## A chosen maximum zone-centre phonon frequency without LO shift for ZnHgI4 (P-4m2), reached by varying the biaxial strain in the (001) plane

The target for ZnHgI4 (P-4m2) is a maximum zone-centre phonon frequency without LO shift of 196.7 cm⁻¹, within 0.9 cm⁻¹. The setting to find is the biaxial strain in the (001) plane, and PET-OMat-S+D3(BJ) calculations in UPET 0.3.1 are used for it. The available settings are -2.4, -1.2, 0, +1.2 and +2.4 %, and no others.

The first run, at -1.2 %, gives 200.5 cm⁻¹. That is too high. One run alone does not tell which way to go, so the next is at 0 %. It gives 196.1 cm⁻¹. So the setting is 0 %, giving 196.1 cm⁻¹ against a target of 196.7 cm⁻¹. In total the search took two runs.